For WSeS (P6_3mc), I want the number of layers that puts the energy above the bulk at 0.664 J/m², within 0.005 J/m². The runs use PBE+D3(BJ) in GPAW. I could only run the calculations at 1, 2, 3 and 4 layers.

Starting at 4 layers, I get 0.685 J/m². At the extreme setting used first, the computed value is too high. The remaining settings lie on a single side, and 3 layers is taken next. It gives 0.663 J/m². This falls within the tolerance, so I ended the search.